We seek, among 10 single layers, a crystal whose ionisation energy equals 6.1 eV to within 0.1 eV, calculating the ionisation energy of each candidate in turn with VASP 6.6.1 using rSCAN. The structures had been optimised beforehand with PBEsol, a different method from that of the present calculations. Previous calculations have established the band gap for each candidate, and the table that follows gathers these results.

| candidate | band gap (eV) |
|---|---|
| As2S3 | 2.25 |
| GaSe | 2.42 |
| As2O3 | 4.58 |
| ZnSnI6 | 1.17 |
| ZnSnI2Br4 | 1.87 |
| NbReWMoS8 | 1.24 |
| PtSnSe4 | 1.05 |
| GaTe | 1.76 |
| As2Te3 | 0.92 |
| As2Se3 | 1.64 |

Among single layers, earlier results indicate that a larger band gap mostly goes together with a higher ionisation energy, which served as a guide in selecting the next candidate. The search starts with PtSnSe4, for which the calculation gives 5.8 eV. Because the last value is too low, As2Se3 is chosen next for its larger band gap of 1.64 eV, yielding 5.5 eV. Against expectation, As2Se3 takes the search further from the target, showing that the band gap does not account for everything. As the result falls short of the target, the search turns to a crystal with a larger band gap, namely GaSe (2.42 eV), and obtains 6.1 eV. This crystal is therefore the one that was sought, and the search ended there.